# Finding the volume per atom that gives NaCl (CsCl type) a target band gap

The question addressed here is what volume per atom gives NaCl (CsCl type) a band gap of 3.70 eV, to within 0.01 eV. Each step is a calculation with LDA, carried out in VASP. The available settings are limited to 13.102, 17.887, 19.131, 19.359, 20.189, 20.703, 20.803, 21.048, 21.478, 21.907 and 22.766 Å³.

Run 1 is at 19.131 Å³ and gives 4.01 eV. Too high so far. To establish the direction, a second point is taken at 20.703 Å³, which yields 3.73 eV. On a straight-line estimate the target falls at about 20.87 Å³, so the next run is at the nearest setting, 20.803 Å³. It gives 3.71 eV. That lies close enough to 3.70 eV, and the search stops after three runs.